This section searches 8 crystals that contain yttrium for a band gap of 1.3 eV ± 0.2 eV. Calculations use r2SCAN in GPAW, one candidate at a time. All structures had been relaxed beforehand using PBEsol.

Mean atomic mass is already known for each candidate:

```
candidate,mean atomic mass (u)
YTaSiGeO8 (I-4m2),42
YGaN2 (Cm),47
Y2ScGaN4 (P-42m),44
LaYH2O4 (Pm),37
YZn (CsCl type),77
Y2GaInSe6 (P-6m2),84
YFe5 (P6/mmm),61
YScS2 (P4/mmm),49
```

Trend used for selection, valid for crystals that contain yttrium: a higher mean atomic mass usually goes with a smaller band gap, according to earlier results. Candidate 1: YFe5, result 0.0 eV. This is too low, so a crystal with a lower mean atomic mass is next: YScS2, with 49 u. It gives 0.0 eV. The value is too low. LaYH2O4, whose mean atomic mass is lower at 37 u, is calculated next and gives 4.5 eV. Linear estimate from the last two results: mean atomic mass ≈ 46 u. Nearest remaining candidate: YGaN2 (47 u), result 1.8 eV. Status: no match. Expected mean atomic mass range, from the results so far and the search rule: 47 u to 49 u. Untried candidates in that range: none. Closest result: YGaN2, with 1.8 eV.